Among 12 crystals that contain indium, a crystal with a mean nearest-neighbour distance of 2.2383 Å within 0.0200 Å is sought. The candidates are calculated one after another with r2SCAN in the unnamed plane-wave code.

Each candidate's mean atomic mass, already known, is given in the table below.

| candidate | mean atomic mass (u) |
|---|---|
| In2O3 (Pbcn) | 55.5 |
| Cs2InCuCl6 (Fm-3m) | 65.7 |
| Y2Sc5InN8 (P4/mmm) | 39.3 |
| In2Rh (antifluorite) | 110.8 |
| Sc4Al2GaInN8 (P2/m) | 33.1 |
| Sc5InN6 (C2/m) | 35.3 |
| ScAl2In3N6 (P31m) | 44.0 |
| GaIn3Sb2As2 (P-4m2) | 100.9 |
| In3Ru (P4_2/mnm) | 111.4 |
| Ga3In2P5 (R3m) | 59.4 |
| In4NiCu (P4/mmm) | 96.9 |
| In6Sb3As2P (P3m1) | 102.9 |

Earlier results indicate that, within crystals that contain indium, the mean nearest-neighbour distance mostly rises with the mean atomic mass: those with a higher mean atomic mass have a larger mean nearest-neighbour distance. The search was directed on this basis. The first crystal examined is Y2Sc5InN8, and its mean nearest-neighbour distance is 2.2871 Å. The value is too high, and Sc4Al2GaInN8, having a lower mean atomic mass of 33.1 u, is therefore examined. It gives 2.1485 Å. A straight-line estimate through the latest two results gives a mean atomic mass of about 37.1 u. Of the candidates not yet calculated, Sc5InN6 lies nearest, at 35.3 u, and yields 2.2316 Å. This crystal is therefore the one that was sought, and the search was concluded after three runs.